This entry searches 8 crystals that contain tungsten for a density of 21.3 g/cm³, within 0.4 g/cm³. Each candidate is calculated in turn with PBEsol in the unnamed plane-wave code. The table below gives the known mean atomic mass of every candidate.

| candidate | mean atomic mass (u) |
|---|---|
| TiWN (P3m1) | 81.90 |
| TaW6 (C2/m) | 183.43 |
| WB3 (R-3m) | 54.07 |
| HfTaW2Si4 (Pm) | 104.93 |
| WMoO4 (P-42_1m) | 57.30 |
| Pt4W (I4/m) | 192.83 |
| ZrW2 (cubic Laves) | 152.97 |
| MgWN2 (P6_3/mmc) | 59.04 |

Earlier results for crystals that contain tungsten show that a higher mean atomic mass mostly goes with a higher density. This guides the choice of candidates.

1. The search starts with WMoO4. The result is 8.7 g/cm³.
2. The result is below the target. The next candidate should have a higher mean atomic mass. Pt4W, at 192.83 u, gives 21.3 g/cm³.

This crystal is the one sought. The search ends.